## Worked exercise: setting the minimum direct gap of Zn5TeSe4 (I-4m2) through the shear strain between [110] and [001]

We wanted to find the shear strain between [110] and [001] at which the minimum direct gap of Zn5TeSe4 (I-4m2) came to 1.534 eV, within 0.004 eV, and answered this with r2SCAN calculations in VASP. The available settings were 0, +1.5, +3 and +4.5 %, and no calculations were made between or beyond them.

The first run, at 0 %, gave 1.578 eV.

With the first run at the end of the available range and its result too high, every remaining candidate lay on one side. We took +3 % next and obtained 1.535 eV. This was within the tolerance of the target, and the search ended after two runs.